Protocol: the pressure needed for a target minimum optical phonon frequency of SiGeO4 (Cmmm)

I want to find the pressure at which SiGeO4 (Cmmm) has a minimum optical phonon frequency of 176.4 cm⁻¹, within 0.5 cm⁻¹. For this, I run PBEsol calculations in Quantum ESPRESSO. The protocol allows runs at 0, 1.5, 3 and 6 GPa and at no other settings.

My first calculation is at 0 GPa, with a result of 178.8 cm⁻¹. Because the starting setting was already at the edge of the range and its result was too high, the search can only move in one direction. I take 1.5 GPa and obtain 176.5 cm⁻¹. This is within the tolerance, so I stop here.